The mean nearest-neighbour distance of BP (zinc blende) as a function of the strain along [001] under uniaxial stress

A search was made for the strain along [001] under uniaxial stress at which the mean nearest-neighbour distance of BP (zinc blende) equals 1.9604 Å to within 0.0005 Å, using PBEsol as implemented in Quantum ESPRESSO. Only the settings 0, +0.8, +1.6 and +2.4 % can be examined, as the runs are restricted to these values.

At +2.4 %, the initial run yields 1.9678 Å. It is known that stretching a crystal usually moves its atoms apart. As the result so far was too high, the search continued with +1.6 %, yielding 1.9642 Å. According to a linear estimate from the last two runs, the target lies near +0.76 %. At +0.8 %, the nearest setting available, the calculation yields 1.9607 Å. This lies within the tolerance, and the search ended there.